Finding the biaxial strain in the (0001) plane at which GaN (wurtzite) reaches the wanted band gap

The task is to find the biaxial strain in the (0001) plane giving GaN (wurtzite) a band gap of 2.24 eV, to within 0.02 eV. Runs are done with r2SCAN in the unnamed code. At present, runs can be done only at -2, -1, 0, +1 and +2 %.

At 0 %, the first run gives 2.35 eV. The value is too high. With one run the direction is unknown, so we try +2 %, which gives 2.10 eV. A straight line through the last two results meets the target at about +0.9 %, so we run at the nearest available setting, +1 %, and get 2.24 eV. That lies within tolerance of the target of 2.24 eV. The search ends after three runs.

Summary of all runs so far, in the order they were made:

```
strain (%)  band gap (eV)
0                    2.35
2                    2.10
1                    2.24
```